**Locating a crystal of required band gap among crystals of four elements**

Which of 13 crystals of four elements has a band gap of 2.1 eV, within 0.1 eV? The band gap is calculated with PBEsol in ABINIT, one candidate at a time. The mean nearest-neighbour distance of each candidate is known from earlier calculations and is listed below.

| candidate | structure | mean nearest-neighbour distance (Å) |
|---|---|---|
| Mg2Cd2SeS3 | P3m1 | 2.50 |
| BeCuSn2As4 | I-4 | 2.36 |
| Hf2SiSnO8 | I-4m2 | 1.84 |
| SiGeSn2O8 | Pm | 1.90 |
| K2CuBiI6 | Fm-3m | 3.06 |
| InBSbP | R3m | 2.19 |
| Rb2Li2Br2O | I4/mmm | 2.56 |
| KTi2BiO6 | I-42m | 2.07 |
| Hf2TiSnO8 | Immm | 2.01 |
| AlGa2InP4 | Amm2 | 2.38 |
| ZnCu2GeTe4 | I-4 | 2.56 |
| Mg2AgAuSb2 | P-4m2 | 2.78 |
| MgZn3SeS3 | P3m1 | 2.35 |

For crystals of four elements, earlier results suggest that a larger mean nearest-neighbour distance usually comes with a smaller band gap, so the choice follows that trend.

We start with Hf2SiSnO8, which gives 3.5 eV.

The result is above the target. The next candidate should have a larger mean nearest-neighbour distance, and BeCuSn2As4 (mean nearest-neighbour distance 2.36 Å) gives 0.0 eV.

Joining the last two results by a straight line gives a mean nearest-neighbour distance of about 2.05 Å for the target. Among those left, KTi2BiO6 is closest, at 2.07 Å, and it gives 2.2 eV.

Since this value is within the tolerance of the target, the crystal is the one sought, found after three runs.